Exercise: tuning the volume per atom of Si7Sn9 (P3m1) through the pressure

Our target is a volume per atom of 26.76 Å³ for Si7Sn9 (P3m1), with a tolerance of 0.10 Å³. The quantity to vary is the pressure. Calculations are done with PBEsol in Quantum ESPRESSO 7.5. The calculations are limited to the settings 0, 2, 4 and 6 GPa.

The first run is at 0 GPa. It gives 27.62 Å³. The value so far is too high. We know that pressure lowers the volume per atom. This tells us which side to search. The next setting is 4 GPa, and it gives 25.94 Å³.

We draw a straight line through the last two results. It meets the target near 2.0 GPa. We run at 2 GPa, the closest setting, and get 26.71 Å³. This is within the tolerance. The search ends here.